Which of 10 crystals of space group P3m1 has a volume per atom of 11.10 Å³, within 0.70 Å³? The volume per atom is calculated for one candidate at a time, with PET-OMAD-S in UPET. Known values of the mean atomic mass for the candidates are given in the following table.

```
candidate    mean atomic mass (u)
Si4Ge3Pb2C3                 65.06
Si7Sn                       39.41
Nb6WC2O5                    60.38
Ge7Sn                       78.39
HfSi5C6                     32.58
B3Sb2As                     58.48
Zn5CdTe5Se                  96.36
TiGeSnC                     62.80
Sn2PbSe2S                  105.77
Cd3Te2Se                   111.90
```

For crystals of space group P3m1, earlier results indicate that the mean atomic mass and the volume per atom mostly rise together. Candidates were therefore chosen on this basis.

Si4Ge3Pb2C3 is calculated first. A volume per atom of 18.19 Å³ is obtained. With the result too high, Si7Sn is taken next, as its mean atomic mass of 39.41 u is lower. It gives 21.58 Å³. The result for Si7Sn does not follow the rule of thumb and lies further from the target. Other factors besides the mean atomic mass evidently play a part. The search continues. With the result too high, HfSi5C6 is taken next, as its mean atomic mass of 32.58 u is lower. It gives 11.22 Å³. The target 11.10 Å³ is thereby met, so this crystal was taken as the one looked for.